# Determination of the biaxial strain in the plane normal to [001] that yields a prescribed pressure in FeGe (P6/mmm)

Calculations with r2SCAN in the unnamed code are used to find the biaxial strain in the plane normal to [001] for which FeGe (P6/mmm) attains a pressure of 4.7 GPa, to within 0.2 GPa. The settings considered here are restricted to -2.12, -1.5, -1.12 and -0.33 %.

A first calculation at -1.5 % gives 3.3 GPa. It is known that stretching a crystal lowers the pressure in it. With the current value too low, the calculation was therefore repeated at -2.12 %, which yielded 4.8 GPa. The result is therefore sufficiently close to the target of 4.7 GPa, and no further runs were needed. An exact value of 4.7 GPa would correspond, by interpolation between the runs, to roughly -2.079 %.